# Searching crystals that contain rhodium for a target volume per atom

I looked for a crystal among 10 crystals that contain rhodium with a volume per atom of 14.350 Å³, give or take 0.300 Å³. Each candidate was calculated in turn with PBE in CP2K. I had the mean atomic mass for every candidate beforehand. Here it is:

| candidate | mean atomic mass (u) |
|---|---|
| TaRh3 (Cu3Au type) | 122.42 |
| Ga3Rh (Cu3Au type) | 78.02 |
| NaRhO2 (R-3m) | 39.47 |
| MgRh (CsCl type) | 63.61 |
| HfRh3 (Cu3Au type) | 121.81 |
| HfRhSb (half-Heusler) | 134.39 |
| YRh (CsCl type) | 95.91 |
| Al3Rh (Cu3Au type) | 45.96 |
| In3Rh (Cu3Au type) | 111.84 |
| Al4CoRh2Ru (P4mm) | 59.22 |

I chose the next candidate using a trend from earlier results for crystals that contain rhodium: where the mean atomic mass is higher, the volume per atom is mostly larger as well.

First candidate: HfRh3, with 15.358 Å³.

That is too high, so next is a crystal with a lower mean atomic mass: In3Rh, with 111.84 u. It gives 20.868 Å³.

In3Rh did not follow the rule of thumb and moved away from the target, so mean atomic mass alone does not decide it. The search goes on. To bring the value down I chose Al3Rh, with a lower mean atomic mass (45.96 u). It gives 14.541 Å³.

This crystal fits the target within the tolerance, and I stopped the search after three runs.